# Target longitudinal speed of sound among elemental crystals

Target: a longitudinal speed of sound of 3.575 km/s ± 0.200 km/s, sought among 13 elemental crystals. Each candidate is a separate PET-MAD-S 1.6 calculation in UPET. Previous calculations supply the mean nearest-neighbour distance of each candidate, shown in the table that follows.

| candidate | mean nearest-neighbour distance (Å) |
|---|---|
| Hf (fcc) | 3.168 |
| Ge (Ia-3) | 2.433 |
| Nb (Fd-3m) | 2.859 |
| Ge (P4_32_12) | 2.489 |
| Li (R-3m) | 3.093 |
| Al (I4/mmm) | 2.824 |
| Pd (P6_3/mmc) | 2.758 |
| Si (P6_3/mmc) | 2.356 |
| Si (diamond) | 2.358 |
| Ag (hcp) | 2.902 |
| Au (fcc) | 2.932 |
| W (bcc) | 2.746 |
| Te (P3_121) | 2.831 |

Among elemental crystals, a larger mean nearest-neighbour distance has mostly gone with a lower longitudinal speed of sound in earlier results. The search used this as a guide.

Starting with Si (P6_3/mmc), the calculated longitudinal speed of sound is 8.360 km/s. As the result exceeds the target, the next candidate has a larger mean nearest-neighbour distance. Au (2.932 Å) yields 2.833 km/s. On a linear estimate the target corresponds to a mean nearest-neighbour distance of about 2.855 Å. Among those left, Nb lies closest with 2.859 Å. Its result is 5.042 km/s. Draw a straight line through the last two results. It reaches the target near a mean nearest-neighbour distance of 2.907 Å. The closest remaining candidate is Ag (2.902 Å), and it gives 3.463 km/s. This crystal meets the target within the tolerance, and the search finished after four runs.